For AlN (wurtzite), the strain along [1-100] under uniaxial stress is changed until the isotopically pure lattice thermal conductivity at 300 K comes to 246 W/(m K), within 3 W/(m K). Method: PET-MAD-S 1.6. Program: UPET. Runs are available only at -3, -1.5, 0, +1.5 and +3 %.

The search starts at 0 %. The result is 280 W/(m K). Too high. A second run at +1.5 % shows which way to go. It gives 262 W/(m K). By a straight line through the last two results, the target lies near +2.8 %. So the next run is at +3 %. It gives 248 W/(m K). That is close enough to 246 W/(m K). Search done after three runs.